This search asks at which biaxial strain in the (001) plane the band gap of Ba4ZrHf3S2O10 (P4mm) reaches 2.523 eV, within 0.010 eV. PBE calculations in Quantum ESPRESSO 7.5 answer it. For this question, the data set offers runs at -1, 0, +1 and +2 % and nowhere else.

Starting at +2 %, the calculation gives 2.258 eV.

The search opens at the extreme setting, and the result falls short of the target. Settings on one side are all that is left, and the next run, at +1 %, yields 2.307 eV.

That step points the right way but falls short, so we go further, to 0 %, which yields 2.383 eV.

Drawing a straight line through the last two results, we expect the target at about -1.8 %. The run at -1 %, the nearest option, yields 2.516 eV.

With this result inside the tolerance, the search is complete.